# Selecting one of the crystals of space group Cmcm by its maximum atomic spin moment

Among 12 crystals of space group Cmcm, I looked for one with a maximum atomic spin moment of 3.16 μB (within 0.20 μB), calculating candidates one by one with PBE+U in VASP. For each candidate, the volume per atom from earlier calculations is as follows.

| candidate | volume per atom (Å³) |
|---|---|
| SrCrSi2O7 | 12.8 |
| MnWO3F2 | 14.1 |
| EuMgF4 | 14.3 |
| NiAgAsO4 | 12.3 |
| Gd3Pd2SiAs2 | 21.1 |
| MnNiCuO4 | 11.0 |
| Gd2Ga9Rh3 | 17.1 |
| Na3MnPtO4 | 14.5 |
| TiTlCoF7 | 13.9 |
| BaMn2Ge2O7 | 16.6 |
| Sr2CaMn2O7 | 12.2 |
| BaLaCrO4 | 14.5 |

The choice of the next candidate is guided by earlier results for crystals of space group Cmcm, in which a larger volume per atom mostly coincided with a larger maximum atomic spin moment. The calculation for Na3MnPtO4, the first candidate, gives 3.77 μB. That is too high, so the next candidate should have a smaller volume per atom: MnWO3F2, at 14.1 Å³. It gave 4.65 μB. Contrary to the expected trend, MnWO3F2 took the result further from the target. The volume per atom alone does not decide the outcome. Since the result is above the target, I chose a crystal with a smaller volume per atom, namely Sr2CaMn2O7 (12.2 Å³), which gave 3.00 μB. With this result, the crystal sought has been found, after three runs.